We seek the thickness of a film with (001) faces for which the calculated mean nearest-neighbour distance of FeCo (Imma) equals 2.4143 Å within 0.0020 Å. All runs use PET-OMat-S in UPET. For this question, the available settings are 4, 7.9, 11.9 and 15.9 Å only.

A first calculation at 15.9 Å gives 2.4300 Å. An extreme setting was used first, and the value it produced is above the target. Because no setting lies further out, the search proceeds inward to 11.9 Å, which gives 2.4247 Å. Continuing in the same direction, the next run is at 7.9 Å, giving 2.4140 Å. This is within the tolerance, so the search ends.

In order of execution, the runs described above are as follows.

<table>
<tr><th>thickness (Å)</th><th>mean nearest-neighbour distance (Å)</th></tr>
<tr><td>15.9</td><td>2.4300</td></tr>
<tr><td>11.9</td><td>2.4247</td></tr>
<tr><td>7.9</td><td>2.4140</td></tr>
</table>